This memo describes a search for the biaxial strain in the (0001) plane at which HfTi2CN2 (P3m1) has a volume per atom of 10.335 Å³, with a tolerance of 0.030 Å³. The calculations use PBEsol in ABINIT. Calculations are available only at the following settings: -1.2, 0, +1.2 and +2.4 %.

The first run, at +1.2 %, gives 10.436 Å³. At this stage the result is too high. It is known that stretching a crystal usually gives it more volume. The search therefore moves to -1.2 %, where the value is 10.102 Å³. Using a linear estimate from the last two runs, the target lies at about +0.5 %. The nearest available setting, 0 %, gives 10.267 Å³. No setting is found. The target of 10.335 Å³ falls between the results of 0 % and +1.2 %, which are adjacent settings, and neither is within the tolerance. The result for 0 %, 10.267 Å³, is the closer of the two. Linear interpolation gives about +0.5 % as the setting that would meet the target.